The aim is to find which of 9 crystals of space group P3m1 that contain oxygen has a density of 7.17 g/cm³, to within 0.20 g/cm³. The density is calculated for one candidate at a time with PBEsol in GPAW 26.7.0.

For each candidate, the mean atomic mass is available in advance, as follows.

| candidate | mean atomic mass (u) |
|---|---|
| ZrHfTiPb3O9 | 72 |
| MgZn3O4 | 36 |
| TaMoCO | 76 |
| HfSn3O8 | 55 |
| Mg3ZnO4 | 25 |
| LuAlO3 | 50 |
| Ni2TeO | 65 |
| ZnCoO2 | 39 |
| MgZnO2 | 30 |

Previous results show a tendency, within crystals of space group P3m1 that contain oxygen, for a higher mean atomic mass to go with a higher density. This informs the order in which candidates are examined. The first candidate is HfSn3O8, whose density comes out at 3.15 g/cm³. The value falls short of the target, so the next candidate should have a higher mean atomic mass. TaMoCO, at 76 u, gives 11.82 g/cm³. Drawing a straight line through the two latest results gives a mean atomic mass of about 65 u. Ni2TeO, with 65 u, is the nearest of those remaining and gives 7.36 g/cm³. This meets the target of 7.17 g/cm³ to within tolerance, and the search among the crystals ends.